# Search over biaxial strain in the (001) plane for a target maximum zone-centre phonon frequency without LO shift in SnO (P4/nmm)

At which biaxial strain in the (001) plane does SnO (P4/nmm) attain a maximum zone-centre phonon frequency without LO shift of 453.8 cm⁻¹, within 5.0 cm⁻¹? The question was addressed by a series of PBE+D3(BJ) calculations in VASP. Only the settings -3, -1.5, 0, +1.5 and +3 % can be used for the runs.

Starting at +3 % gave 398.8 cm⁻¹. The first run was made at the extreme end of the available settings, and its result was too low. Only settings on one side therefore remain, and +1.5 % was taken next. It gave 424.5 cm⁻¹. A linear estimate from the last two results places the target near −0.2 %. The closest available setting is 0 %, which gave 451.3 cm⁻¹. The target of 453.8 cm⁻¹ is thereby met within the tolerance, and the search was stopped.